Finding the thickness of a film with (10-10) faces that gives TaW2 (CdI2 type) a chosen work function

The task was to set the thickness of a film with (10-10) faces so that TaW2 (CdI2 type) had a work function of 4.19 eV, within 0.01 eV. Calculations with r2SCAN in VASP 6.6.1 answered it. The crystal structures had been relaxed with PBE before these calculations. The answer had to come from runs at 3.9, 7.9, 11.8 and 15.8 Å. Those were the only settings allowed.

First we tried 15.8 Å. That gave 4.17 eV. The first run had used the setting at one end of the range. Its result was too low. Only settings on one side were left. The next was 7.9 Å. It gave 4.29 eV. The runs at 7.9 Å and 15.8 Å bracketed the target. The next run was at 11.8 Å, in between. It gave 4.19 eV. This lay within the tolerance of the target, so we stopped.